# Finding the strain along [001] under uniaxial stress that gives MgNi2P (Pnma) a chosen uniaxial stress

My aim was to find the strain along [001] under uniaxial stress for which the uniaxial stress of MgNi2P (Pnma) comes to -1.319 GPa with an accuracy of 0.100 GPa. I did this with PBEsol in the unnamed plane-wave code. Runs were possible only at -1, -0.5, +0.5 and +1 %, so I had to choose from these values.

I began with a run at +1 %, which gave 1.276 GPa. Because more stretching needs more tensile stress, and my value was too high, I tried -0.5 % next and obtained -0.673 GPa. Using the last two runs for a linear estimate, I expected the target at roughly -1.00 %. At -1 %, the closest setting I had, the result was -1.368 GPa. Since this lies within the tolerance, I took it as the final result and stopped.